Among 10 crystals that contain copper, we look for an isotopically pure lattice thermal conductivity at 300 K of 6.0 W/(m K), give or take 0.6 W/(m K). The candidates are calculated one after another using PET-OMAD-S in UPET.

We already have the mean atomic mass for all candidates, as listed below.

```
candidate           mean atomic mass (u)
YCuO2 (P6_3/mmc)                   46.11
Cu3SbSe4 (I-42m)                   78.54
In2CuAsSe2 (I-4m2)                 87.67
ZnCu2GeTe4 (I-4)                   96.94
NaCuO2 (C2/m)                      29.63
TaCu3Se4 (P-43m)                   85.93
Zn2InCuS4 (I-42m)                  54.67
Cu3SbTe4 (I-42m)                  102.85
Zn2GaCuS4 (I-42m)                  49.03
InCuTe2 (P-4m2)                   108.39
```

Among crystals that contain copper, a higher mean atomic mass has mostly gone with a lower isotopically pure lattice thermal conductivity at 300 K in earlier results, which helps us decide what to try.

The search begins with YCuO2, which gives 19.1 W/(m K). We need to come down, so we try a higher mean atomic mass: Cu3SbTe4 at 102.85 u, which gives 3.1 W/(m K). Drawing a straight line through the two latest results suggests a mean atomic mass of about 92.57 u. The closest remaining candidate is ZnCu2GeTe4 (96.94 u), which gives 8.4 W/(m K). This search ends without a hit. The guiding rule, together with the three runs made, suggests a mean atomic mass somewhere from 96.94 u to 102.85 u, yet every candidate left to try sits outside that range. The nearest value came from ZnCu2GeTe4, at 8.4 W/(m K).